The task is to find the share of Si replaced by Ge at which Pd3PtSi4 (Cmc2_1) has a mean nearest-neighbour distance of 2.445 Å, to within 0.003 Å. The calculations use PET-OMat-S in UPET 0.3.1. The choice of settings is limited to 0, 25, 50, 87.5 and 100 %.

We start at 100 % and obtain 2.514 Å.

The first result, taken at an end of the range, was too high. This leaves only one direction open. Running with 87.5 % gives 2.499 Å.

From the last two runs, a linear estimate gives roughly 42 %. The nearest setting is 50 %, with a result of 2.480 Å.

The step helped but was too small. At 25 % the result is 2.458 Å.

Fitting a straight line to the last two results puts the target near 10 %. The run at 0 %, the nearest setting, gives 2.447 Å.

The value is close enough to the target, so the search ends after five runs.